# Using the strain along [001] under uniaxial stress to bring the volume per atom of ZrTi7N4 (Amm2) to a chosen value

We wanted to find the strain along [001] under uniaxial stress at which ZrTi7N4 (Amm2) had a volume per atom of 12.58 Å³, give or take 0.02 Å³. For that we ran PET-MAD-S 1.6 in UPET 0.3.1. Only the settings -3, -2, -1 and 0 % are admissible for the calculations.

Our first try was at -3 %, which came out at 12.53 Å³.

Since stretching a crystal usually gives it more volume, and our value was too low, we went to -2 % next. It came out at 12.61 Å³. The target, 12.58 Å³, fell between the results for -3 % and -2 %, two settings right next to each other. Neither result was close enough, so the search stopped there. The best we had was -2 %, at 12.61 Å³. Interpolating linearly, we estimated that the target lay at about -2.4 %.